The question is at which strain along [001] under uniaxial stress the volume per atom of MnNi3 (P4/mmm) comes to 11.324 Å³, within 0.004 Å³. It is settled by MEAM calculations run in LAMMPS 22 Jul 2025. The settings open to us are limited to -1.6, -0.8, 0, +0.8 and +1.6 %.

Starting at 0 %: 11.300 Å³.

Next run: +0.8 %, chosen because the value is too low and stretching a crystal usually gives it more volume. It gives 11.322 Å³. Close enough to 11.324 Å³, and the search stops here.